We searched 9 crystals of space group Cm that contain sulfur for one with a formation energy of -0.966 eV/atom, within 0.020 eV/atom. Each candidate was calculated in turn with PBE+D3(BJ) in CP2K 2026.2.

The mean atomic mass of each candidate is known and given in the table.

```
candidate,mean atomic mass (u)
Li3PSeS3,28.37
MgZn2CdS4,49.46
Al2Ga4Tl6Se9S3,98.59
Sb6Te6Se2S,112.41
In6TeSe3S2,93.13
Cd6Te3Se2S,103.94
BiSbS3,85.38
InBiS3,84.00
Zn3CdTe2SeS,84.35
```

Among crystals of space group Cm that contain sulfur, a higher mean atomic mass mostly goes with a higher formation energy, according to earlier results. This trend guided the search.

The first calculation, for Cd6Te3Se2S, gives -0.458 eV/atom. To lower the result, we chose MgZn2CdS4, whose mean atomic mass is lower (49.46 u). This gives -0.975 eV/atom. This is the crystal that was sought.